# Pressure as a control on the density of InCuSe2 (P-4m2)

Calculations with PBEsol in Quantum ESPRESSO 7.5 serve to locate the pressure at which InCuSe2 (P-4m2) reaches a density of 5.93 g/cm³, within 0.01 g/cm³. Runs are possible at 0, 0.5, 1, 1.5 and 2 GPa only, so the answer has to be one of these settings.

With the setting at 1.5 GPa, the first result is 5.95 g/cm³. The value so far is too high. Since pressure raises the density, the next setting is 1 GPa, which gives 5.89 g/cm³. The search ends without a match. Settings 1 GPa and 1.5 GPa are neighbours and their results bracket 5.93 g/cm³, yet both fall outside the tolerance. Of the two, 1.5 GPa comes closest at 5.95 g/cm³. Linear interpolation puts the target at about 1.33 GPa.